## Target electron affinity for MgZnTe2 (P3m1): a search over thickness of a film with (11-20) faces

I search for the thickness of a film with (11-20) faces that brings the electron affinity of MgZnTe2 (P3m1) to 3.640 eV ± 0.020 eV, calculating with PBE in VASP 6.6.1. I can run calculations only at the following settings: 6.7, 8.9, 11.2 and 13.4 Å.

Run one, at 11.2 Å: 3.530 eV. That is too low, and one run does not show which way to go, so I try 8.9 Å. It gives 3.438 eV. The last step went the wrong way, so I try 13.4 Å, on the other side. It gives 3.628 eV. This meets the target within the tolerance, which ends the search after three runs.